This section determines which thickness of a film with (10-10) faces brings the electron affinity of CdPbS2 (R-3m) to 4.02 eV within 0.03 eV, using PBEsol in Quantum ESPRESSO. Calculations are available only at 3.5, 4.6, 5.8 and 6.9 Å.

The initial run is made at 4.6 Å and gives 3.85 eV.

Since the result is too low and its dependence on the setting is not yet known, a second run follows at 6.9 Å. It yields 4.33 eV.

Because the target lies between the values at 4.6 Å and 6.9 Å, the search continues at 5.8 Å, where the result is 4.01 eV.

This meets the target 4.02 eV within the tolerance, and no further run is needed.

The table below lists all runs described above in the order in which they were carried out.

| thickness (Å) | electron affinity (eV) |
|---|---|
| 4.6 | 3.85 |
| 6.9 | 4.33 |
| 5.8 | 4.01 |